Crystals of space group C222_1: locating a target formation energy

This entry seeks, among 11 crystals of space group C222_1, one with a formation energy of -2.23 eV/atom, within 0.10 eV/atom. The formation energy is calculated for one candidate at a time with PBE in the unnamed plane-wave code. The mean atomic mass of each candidate is already known:

```
candidate,mean atomic mass (u)
In3Sb2As,110.48
GeSnF4,44.56
GeO2,34.88
SnSiO4,35.13
SnO2,50.24
TiO2,26.62
NaLiAl2O4,18.49
SiO2,20.03
SiGeO4,27.45
BaSrSi4,56.22
SiCO4,17.35
```

In earlier results for crystals of space group C222_1, crystals whose mean atomic mass is higher mostly had a higher formation energy. The search follows this rule within the family. The first candidate is SiO2, with a formation energy of -2.78 eV/atom. With the result too low, SnSiO4 is chosen for its higher mean atomic mass of 35.13 u. It returns -2.03 eV/atom. From a linear estimate the target lies near a mean atomic mass of 31.10 u. Among the candidates left, SiGeO4 at 27.45 u is closest. It returns -2.17 eV/atom. That value meets the target of -2.23 eV/atom, so this crystal is the one looked for.